Which of 11 crystals that contain oxygen has a Young's modulus of 207.2 GPa, within 5.0 GPa? We calculate Young's modulus for one candidate at a time, at the SevenNet-0 level with SevenNet 0.13.0. For each candidate, the formation energy from earlier calculations is shown below.

| candidate | formation energy (eV/atom) |
|---|---|
| Na6Li2HfO6 (P1) | -1.883 |
| ZrO2 (P4_2/mnm) | -3.334 |
| Zn2SiO4 (Pbam) | -1.877 |
| HfNbO4 (P2_1/c) | -2.964 |
| TiGe2O6 (C2) | -2.132 |
| LaScIn2O6 (R3) | -2.535 |
| NbSnO4 (Cmmm) | -2.044 |
| BaSrZrTiO6 (Pmmm) | -3.186 |
| YInO3 (R32) | -2.559 |
| CaTa2SnO7 (Imma) | -2.670 |
| HfTi2NbO8 (Pmmm) | -3.021 |

Within crystals that contain oxygen, previous results link a higher formation energy mostly to a lower Young's modulus. The next candidate is chosen with this in mind.

First in line is NbSnO4, with a Young's modulus of 178.0 GPa. Since the value is too low, TiGe2O6 is tried next, having a lower formation energy of -2.132 eV/atom. It yields 39.4 GPa. Against expectation, TiGe2O6 moves the result away from the target, so more than formation energy is at work. The search proceeds. A lower formation energy is needed, and ZrO2 (-3.334 eV/atom) is calculated next, returning 204.1 GPa. Matching the target of 207.2 GPa, this crystal is the one sought, found after three runs.